# Finding a crystal with a given ionisation energy among films that contain selenium

We had 9 films that contain selenium and wanted one with an ionisation energy of 5.340 eV, give or take 0.040 eV. Each candidate took its own PBE calculation in CP2K, one after the other. We did not relax the structures in these runs. That had been done beforehand with r2SCAN. From earlier calculations we already had the band gap of each candidate, listed below.

| candidate | crystal structure | film | band gap (eV) |
|---|---|---|---|
| ZnPbSeS(10-10) | P6_3mc | 6.8 Å | 1.974 |
| Ge2SnTe2Se(11-20) | P3m1 | 6.3 Å | 0.709 |
| CdPbSeS(11-20) | P3m1 | 6.1 Å | 1.135 |
| HgSe(11-20) | wurtzite | 4.4 Å | 1.535 |
| Rb2Se(110) | antifluorite | 5.7 Å | 1.577 |
| Hg3Te2Se(100) | I-4m2 | 6.8 Å | 0.608 |
| MgSe(110) | zinc blende | 4.2 Å | 3.120 |
| InAgSe2(110) | I-42d | 6.4 Å | 1.450 |
| MgZnSe2(11-20) | P3m1 | 10.4 Å | 2.291 |

For films that contain selenium, earlier results suggested that when the band gap was larger, the ionisation energy was mostly higher too. That steered the choice.

Our first calculation was for MgZnSe2(11-20) and gave an ionisation energy of 5.889 eV. Since the result was above the target, we moved to a smaller band gap and took ZnPbSeS(10-10) (1.974 eV), which gave 5.338 eV. That matched the target of 5.340 eV, and the search ended after two runs.